# Locating a crystal of a given ionisation energy among single layers

The study searches 13 single layers for one with an ionisation energy of 5.1 eV, within 0.1 eV. We compute the ionisation energy for one candidate after another, using rev-vdW-DF2 in VASP. Earlier calculations give the band gap of each candidate, as the table lists.

```
candidate	band gap (eV)
W2SeS3	1.79
PbC2O4	3.01
Cu2WS4	1.60
Ge2Bi2Se5	0.69
Ge2PBr	1.22
GeH	1.04
MnBi2Te4	0.61
Sb6Te7Se2	0.71
SnSe2	0.69
SnTe	0.61
MoSiH4N2	1.79
PdPtS4	1.12
Hf4Se3S5	0.79
```

The choice follows a trend in earlier results for single layers: a larger band gap usually comes with a higher ionisation energy.

Our first calculation, on PbC2O4, returns 6.1 eV. Too high. The next candidate, W2SeS3, has a smaller band gap (1.79 eV) and yields 5.7 eV. Since the value lies above the target, we choose a smaller band gap and calculate GeH (1.04 eV), which gives 5.1 eV. This crystal is the one the search looks for, so it ends here.